Which of 13 crystals that contain zirconium has a band gap of 4.523 eV, within 0.200 eV? The band gap is calculated for one candidate at a time with SG4 in VASP. As a starting point, the table below gives the mean nearest-neighbour distance of each candidate, taken from earlier calculations.

```
candidate,structure,mean nearest-neighbour distance (Å)
ZrHf3Si3Ge,Pm,2.57
ZrZnCu2Se4,I-42m,2.42
Zr3C,R-3c,2.29
ZrZnAg2Se4,I-42m,2.50
Zr3O,R-3c,2.25
ThZrTiO6,Cm,2.00
ZrTiO4,I-4m2,1.98
ZrZnCuAgSe4,I-4,2.44
ThZr2O6,C2/m,2.06
Zr2Hf2SeS7,Cm,2.54
ZrTi3Si3Ge,Pm,2.51
ZrSiO4,I4_1/amd,1.71
ZrTaV2Ge2,P4mm,2.60
```

In crystals that contain zirconium, as earlier results show, those with a larger mean nearest-neighbour distance mostly have a smaller band gap. The search is directed accordingly.

A first calculation for ZrZnCu2Se4 yields 0.803 eV. The result lies below the target. Moving to a smaller mean nearest-neighbour distance, we calculate ZrSiO4 (mean nearest-neighbour distance 1.71 Å) and find 4.720 eV. This crystal matches the target of 4.523 eV within the tolerance and is the one that was looked for.